This memo describes a search for the biaxial strain in the (0001) plane at which Si3Sn5 (P3m1) has an in-plane stress of -1.734 GPa, within 0.200 GPa. Each run is a calculation with PBEsol in GPAW. The available settings are limited to -1.5, -0.75, +0.75 and +1.5 %, and no runs are possible between or beyond them.

A first run at +1.5 % gives 1.404 GPa. With the result too high, the choice of the next setting follows from the fact that more stretching needs more tensile stress. Running +0.75 % gives 0.712 GPa.

The straight line through the last two points crosses the target at about -1.90 %. Running at -1.5 %, the closest available setting, gives -1.606 GPa. With this result inside the tolerance, the search for -1.734 GPa is complete after three runs.